Among 10 crystals of space group R-3m, we look for one whose net spin moment per atom is 1.14 μB, to within 0.03 μB. Each candidate is calculated separately with MS2, using VASP 6.6.1. The crystal structures were not relaxed with the same method. That step had already been done with PBEsol.

The table below summarizes the density of states near the Fermi level of each candidate, taken from earlier calculations.

```
candidate	DOS within 0.2 eV of the Fermi level (states/eV per atom)
NiPt	0.45
NbCr4C5	0.39
CoPt	1.09
TiCr4C5	0.39
FePt	0.73
Mn2Ni4AuSi	0.68
CoCu3	0.42
Mn2Ni4HgSi	0.62
Co3Pb2	0.43
Fe3Pb2	0.42
```

Among crystals of space group R-3m, a higher density of states near the Fermi level has mostly gone together with a larger net spin moment per atom in earlier results. This helps us decide which candidate to try next.

We begin with TiCr4C5, which gives 0.69 μB. That lies below the target, so we look for a higher density of states near the Fermi level. The choice is Mn2Ni4AuSi, whose density of states near the Fermi level is 0.68 states/eV per atom, and the result is 1.15 μB. This is close enough to the target, so we have found the crystal in question.